Searching among crystals that contain caesium for a set value of effective electron mass

The question is which of 11 crystals that contain caesium has an effective electron mass of 0.236 mₑ, within 0.009 mₑ. The effective electron mass is calculated one candidate at a time with LAK in VASP. For each candidate, the minimum direct gap is already available from earlier calculations. These values are collected in the following table.

| candidate | minimum direct gap (eV) |
|---|---|
| CsSnF3 (R3c) | 4.0 |
| CsZnP (P-6m2) | 1.2 |
| CsSrBr3 (Pnma) | 5.1 |
| Cs4GePb3Br12 (Im-3m) | 2.0 |
| CsCaH3 (cubic perovskite) | 3.8 |
| Cs4CdPb3Br12 (Im-3m) | 3.1 |
| Cs2AgSbCl6 (Fm-3m) | 2.9 |
| CsCaBr3 (cubic perovskite) | 5.5 |
| CsMgBr3 (P6_3/mmc) | 5.1 |
| Cs2AgSbBr6 (Fm-3m) | 2.4 |
| CsSrH3 (cubic perovskite) | 3.3 |

The choice of candidates follows a trend seen in earlier results for crystals that contain caesium. In these, a larger minimum direct gap usually comes with a larger effective electron mass. The calculation for CsSrBr3 comes first. It yields 0.379 mₑ. The value is above the target. The next candidate needs a smaller minimum direct gap. CsCaH3 has 3.8 eV and gives 0.474 mₑ. CsCaH3 does not follow the rule of thumb. Its result lies further from the target, so other factors besides minimum direct gap matter. Since the value is too high, we try CsZnP, whose minimum direct gap is smaller at 1.2 eV. The result is 0.245 mₑ. This is the crystal that was looked for. No further candidates need to be checked.